We look for the thickness of a film with (11-20) faces that gives ZrHfCN (P3m1) a density of states near the Fermi level of 0.519 states/eV per atom, within 0.006 states/eV per atom, using PBE calculations in CP2K 2026.2. The available runs cover 4.8, 6.4, 8 and 9.6 Å and nothing in between.

We start at 4.8 Å and obtain 0.583 states/eV per atom.
An extreme setting was tried first, and the result was too high. The settings on the far side of it do not exist, so the search turns to 6.4 Å. This run gives 0.516 states/eV per atom.
This lies close enough to the target to end the search.